Aim of this series: the pressure giving MgZn (CsCl type) a Fermi velocity of 12.96 ×10⁵ m/s within 0.01 ×10⁵ m/s, found from runs with LDA in Elk. The crystal structures had been relaxed with PBEsol before these calculations. Runs were possible only at 0, 2.5, 5 and 7.5 GPa.

The series began at 0 GPa, with a result of 13.05 ×10⁵ m/s.

The first run had used a setting at one end of the range, and its result was too high. Only settings on one side were left, so 2.5 GPa came next. It gave 12.96 ×10⁵ m/s. The result lay within the tolerance, so the search stopped there.